I ask at which biaxial strain in the (0001) plane the in-plane stress of WMoSe2S2 (P-6m2) reaches -1.44 GPa, within 0.30 GPa, and answer it with PBE+D3(BJ) calculations in VASP 6.6.1. For this question I am restricted to runs at -1, -0.5, +0.5 and +1 %.

The run at +1 % comes first and gives 2.51 GPa. So far the result is too high. It is known that more stretching needs more tensile stress. This points me to +0.5 %, and that run gives 1.28 GPa. From the last two runs, a straight line points to about -0.61 %. At -0.5 %, the nearest available setting, the result is -1.33 GPa. So -0.5 % is the answer, with -1.33 GPa, reached in three runs.